# Which strain along [11-20] under uniaxial stress gives BN (P-6m2) the wanted minimum direct gap

The question was at which strain along [11-20] under uniaxial stress the minimum direct gap of BN (P-6m2) reached 5.932 eV, within 0.004 eV. We answered it with G0W0@PBE calculations in ABINIT. The crystal structures had been relaxed with rev-vdW-DF2 before these calculations. The answer had to come from runs at -1, -0.5, 0, +0.5 and +1 %. Those were the only settings allowed.

At 0 %, the first run gave 5.909 eV. That was too low. One run did not show which way to go, so we tried -1 %. It gave 5.946 eV.

A linear estimate put the target at about -0.62 %. The next run used -0.5 %, the nearest setting. Result: 5.930 eV. The target was 5.932 eV, and this result fell within the tolerance. The search ended.